Using PBEsol in VASP, we searched for the pressure that brings the density of GeTeO4 (Cmmm) to 6.698 g/cm³, with a tolerance of 0.030 g/cm³. The calculations could only be carried out at 0, 5, 10, 15 and 20 GPa, so the answer has to be read from these settings.

A first run at 15 GPa yielded 6.587 g/cm³. Since pressure raises the density, and the value found so far was too low, the search shifted to 20 GPa, where the result was 6.712 g/cm³. The result matches the target of 6.698 g/cm³ within the tolerance, and with two runs made the search was finished. Interpolating between the runs, we estimate that exactly 6.698 g/cm³ would be reached at about 19.44 GPa.